The task is to find the biaxial strain in the (001) plane at which the volume per atom of TiWO4 (I-4m2) reaches 10.962 Å³, within 0.030 Å³. Calculations with PET-MAD-S 1.6 in UPET 0.3.1 answer it. Settings are fixed in advance. They are -2, -1, 0, +1 and +2 %, and runs are possible at these only.

First run: at 0 %, the value is 11.112 Å³. So far the result is too high. Since stretching a crystal usually gives it more volume, the search moves to -2 %. That run gives 10.819 Å³. A straight line through the last two runs reaches the target at about -1.0 %. The nearest available setting is -1 %. It gives 10.957 Å³. The target is met. The search ends here, after three runs.